A target density among crystals of two elements

Among 14 crystals of two elements, we look for a density of 7.6 g/cm³ with a tolerance of 0.3 g/cm³. The density of each candidate is calculated with revPBE in GPAW 26.7.0, one at a time. We already know the mean atomic mass of each candidate. These values are listed here.

```
candidate    structure  mean atomic mass (u)
HgS        zinc blende                   116
HfN          rock salt                    96
MgS           wurtzite                    28
AlRu         CsCl type                    64
InPd         rock salt                   111
InPd         CsCl type                   111
AlN           wurtzite                    20
Cu2O             Pn-3m                    48
TiNi         CsCl type                    53
TiSi2             Fddd                    35
ZnO           wurtzite                    41
SnTe         rock salt                   123
Ag2O             Pn-3m                    77
PbS          rock salt                   120
```

For crystals of two elements, earlier results give a useful rule: when the mean atomic mass is higher, the density is mostly higher too. The choice below follows this rule.

The first candidate is HfN. Its density comes out as 13.4 g/cm³. This is too high, so the next candidate should have a lower mean atomic mass. We take AlN, whose mean atomic mass is 20 u. It gives 3.1 g/cm³. From the last two results, a straight line points to a mean atomic mass near 53 u. TiNi is nearest among those left, with 53 u, and gives 6.3 g/cm³. Linear estimate from the last two results: mean atomic mass about 66 u. The nearest remaining candidate, AlRu at 64 u, gives 7.7 g/cm³. This crystal meets the target of 7.6 g/cm³ within the tolerance. The search ends here, after four runs.